The goal is a formation energy of −1.014 eV/atom, within 0.080 eV/atom. The candidates are 13 crystals of space group P-3m1. We compute them one by one using PBEsol in VASP 6.6.1. For each candidate, the mean atomic mass is already known. Here it is:

| candidate | mean atomic mass (u) |
|---|---|
| Zr2SN2 | 49 |
| LaGe2Sn2 | 104 |
| Cs3SnPb2Br9 | 110 |
| MnHgTe2 | 128 |
| Ga2Ni | 66 |
| CsAu3Se2 | 147 |
| SrHfCl2 | 84 |
| YMn2Sb2 | 88 |
| CsNaSeO4 | 43 |
| LaLuSc2O6 | 50 |
| NaCu4S4 | 45 |
| Cd2SnS3 | 73 |
| Mg4CdSnO6 | 35 |

Earlier results give us a hint for crystals of space group P-3m1. Those with a higher mean atomic mass mostly have a higher formation energy as well. We let this guide the choice.

We start with LaGe2Sn2. The result is −0.337 eV/atom. The value is above the target. Next comes a crystal with a lower mean atomic mass: SrHfCl2, at 84 u. Its result is −0.961 eV/atom. This is close enough to −1.014 eV/atom. So this crystal is the one we wanted.